### The pressure at which LuYAl2O6 (P4/mmm) attains a prescribed volume per atom

This section determines, by calculation with LAK in VASP 6.6.1, the pressure that gives LuYAl2O6 (P4/mmm) a volume per atom of 10.05 Å³ to within 0.01 Å³. At settings other than 0, 1.5, 3, 4.5 and 6 GPa, no runs could be done.

The calculation at 4.5 GPa serves as a starting point and gives 9.85 Å³.

It is known that pressure lowers the volume per atom. With the current value too low, the search therefore moves to 1.5 GPa, where the result is 9.98 Å³.

A straight line fitted through the two latest points meets the target near −0.1 GPa. The closest setting available, 0 GPa, yields 10.04 Å³.

The deviation from the target is now within the tolerance, and the search is concluded.